## Selecting from crystals of space group P4/mmm by Young's modulus

This section identifies which of 10 crystals of space group P4/mmm has a Young's modulus of 446.0 GPa, within 10.0 GPa. We calculated candidates one by one with r2SCAN in the unnamed code. The table below lists the mean nearest-neighbour distance of each candidate from earlier calculations.

```
candidate  mean nearest-neighbour distance (Å)
HfTiN2                                   2.197
Ti2TaRu3                                 2.672
Ti2Al5Mo                                 2.748
Nb5Cr4W                                  2.688
Mn4Co3Ni                                 2.472
HfTaNb2C4                                2.255
Ti4CN3                                   2.113
NiCu2Ag                                  2.596
Ca3MgO4                                  2.235
Cd2AsH                                   2.378
```

For crystals of space group P4/mmm, earlier results show that the Young's modulus is mostly lower where the mean nearest-neighbour distance is larger. The search made use of this. The first candidate is Ti2TaRu3. Its Young's modulus is 284.6 GPa. The result falls short of the target. Cd2AsH, with its smaller mean nearest-neighbour distance of 2.378 Å, gives 33.7 GPa. With Cd2AsH, the value moved away from the target. The mean nearest-neighbour distance is therefore not all that matters, and we continued the search. To raise the result, we chose Ti4CN3, whose mean nearest-neighbour distance is smaller (2.113 Å). This gives 503.7 GPa. The linear estimate for the mean nearest-neighbour distance is 2.146 Å. Among those left, HfTiN2 is closest, at 2.197 Å. Its value is 450.8 GPa. This crystal meets the target of 446.0 GPa, and the search ends.